A search over biaxial strain in the (110) plane for a chosen density of NaTl (Fd-3m)

For NaTl (Fd-3m), the question was at which biaxial strain in the (110) plane its density would equal 6.618 g/cm³, to within 0.010 g/cm³. Runs with PBE+D4 in CP2K were made to answer it. The calculations were restricted to the settings 0, +1, +2 and +3 %, and no other values were accessible.

Starting at 0 %, the first result was 6.874 g/cm³. Because stretching a crystal usually lowers its density, and the value obtained so far was too high, the appropriate next setting was +1 %. It gave 6.783 g/cm³. A straight line through the last two runs reached the target at about +2.8 %. The nearest available setting was +3 %, which gave 6.613 g/cm³. Since this fell within the tolerance, the search stopped after three runs.